For InN (zinc blende), we look for the share of In replaced by Ga that gives a mean nearest-neighbour distance of 2.068 Å, to within 0.010 Å. Each run is a PBE calculation in VASP. We can carry out runs at 0, 25, 50, 75 and 100 % and at no other settings.

Our first calculation is made at 0 %. It gives 2.187 Å. An extreme setting was used first, and it produced a value above what we want. The search can only go one way from there. The next run, with 50 %, gives 2.040 Å. The target lies between the results at 0 % and 50 %, so we try 25 %, which lies between them. It gives 2.068 Å. This result lies within the tolerance, which completes the search.

Here are all the runs from this section, arranged in the order in which they were performed.

| share replaced (%) | mean nearest-neighbour distance (Å) |
|---|---|
| 0 | 2.187 |
| 50 | 2.040 |
| 25 | 2.068 |